# Crystals that contain silicon screened by effective hole mass

Task: among 15 crystals that contain silicon, find one whose effective hole mass is 1.685 mₑ, within 0.100 mₑ. The effective hole mass comes from LAK calculations in VASP 6.6.1, done one at a time. Relaxation of the structures was done earlier, using r2SCAN.

For each candidate, the band gap is already known from previous calculations. The table lists these values.

| candidate | structure | band gap (eV) |
|---|---|---|
| HfSiO4 | I4_1md | 4.11 |
| Cd4Si3GeN8 | P1 | 2.12 |
| TiSi4C5 | R3m | 1.43 |
| Si5GeP8 | Cc | 1.07 |
| Si2GeSnO8 | Pm | 3.54 |
| SiGeSn2 | P-4m2 | 0.61 |
| WSiSn2O8 | R3m | 2.31 |
| Zr3SiO8 | P2/m | 3.33 |
| TiSiGe2O8 | Cmmm | 2.39 |
| ZrSi4C5 | R3m | 1.10 |
| SiGeP2O | P2_1 | 1.77 |
| Si13Ge | Cm | 1.14 |
| SiC | R3m | 2.84 |
| Si7SnC8 | Cm | 2.38 |
| HfSiSn2O8 | R3m | 3.48 |

The search relies on a trend seen in earlier results for crystals that contain silicon. Those with a larger band gap mostly have a larger effective hole mass.

First comes SiGeSn2, with an effective hole mass of 0.084 mₑ. That is too low, so the next candidate has a larger band gap: TiSiGe2O8, with 2.39 eV. It gives 1.542 mₑ. The value lies below the target, so the next candidate needs a larger band gap. SiC, with 2.84 eV, gives 0.599 mₑ. The rule of thumb fails for SiC, whose result moved away from the target. The band gap is only part of the picture. The search goes on. Since the value is too low, HfSiO4 is chosen next for its larger band gap, 4.11 eV. It gives 1.749 mₑ. That matches the target of 1.685 mₑ, so this is the crystal sought. The search stops here.